This exercise looks for a Debye temperature of 305.32 K, within 10.00 K, among 12 crystals of four elements. Candidates are run one after the other with PET-OMat-S in UPET 0.3.1. For each candidate the mean nearest-neighbour distance is already known from previous calculations, as shown below.

```
candidate            mean nearest-neighbour distance (Å)
CdPb3Se2S2 (R3m)                                   2.952
LaSc2FeO6 (R3)                                     2.097
Al2GaSbAs2 (P3m1)                                  2.518
AlIn3Ag4Se8 (C2)                                   2.580
AlGa2AsN2 (P3m1)                                   2.024
HfTi2VO8 (P-1)                                     1.968
AlGa3InP5 (R3m)                                    2.396
GaIn6SbAs6 (R3m)                                   2.654
Cs2ZnPbBr6 (P4/mmm)                                2.965
AlInCoNi (I4/mmm)                                  2.604
ZrNbSiB (R3m)                                      2.427
Al9CdCoMo (P-6m2)                                  2.612
```

Earlier results for crystals of four elements suggest a rule. Those with a larger mean nearest-neighbour distance mostly show a lower Debye temperature, and this steers the choice.

The first candidate is AlGa3InP5. Its Debye temperature comes out as 398.17 K.

This is too high, so the next candidate has a larger mean nearest-neighbour distance: AlIn3Ag4Se8, with 2.580 Å. It gives 182.48 K.

A straight line through the last two results puts the target at a mean nearest-neighbour distance of about 2.475 Å. Of those left, Al2GaSbAs2 comes nearest (2.518 Å), and it gives 311.34 K.

This crystal meets the target of 305.32 K, and the search stops here.